We search 8 crystals of space group P-6 that contain phosphorus for an elastic constant C33 of 427.1 GPa, allowing 10.0 GPa. One candidate at a time is calculated with PET-OMAD-S in UPET. Table: formation energy for each candidate, taken from earlier calculations.

<table>
<tr><th>candidate</th><th>formation energy (eV/atom)</th></tr>
<tr><td>Cd3Ag3AsP2</td><td>0.104</td></tr>
<tr><td>TaVMoP3</td><td>-0.913</td></tr>
<tr><td>TaWMoP3</td><td>-0.766</td></tr>
<tr><td>TaNbP2</td><td>-0.434</td></tr>
<tr><td>TaReMoP3</td><td>-0.694</td></tr>
<tr><td>TaNbMoP3</td><td>-0.960</td></tr>
<tr><td>Ag3Pb3AsP2</td><td>0.076</td></tr>
<tr><td>Zr3Si3P8</td><td>-0.233</td></tr>
</table>

For crystals of space group P-6 that contain phosphorus, earlier results link formation energy and elastic constant C33: where the formation energy is higher, the elastic constant C33 is mostly lower. This trend guides the choice.

First comes TaReMoP3, whose elastic constant C33 is 405.1 GPa. The result is too low. With a lower formation energy of -0.766 eV/atom, TaWMoP3 is next and gives 428.1 GPa. This is the crystal sought. It was found after two runs.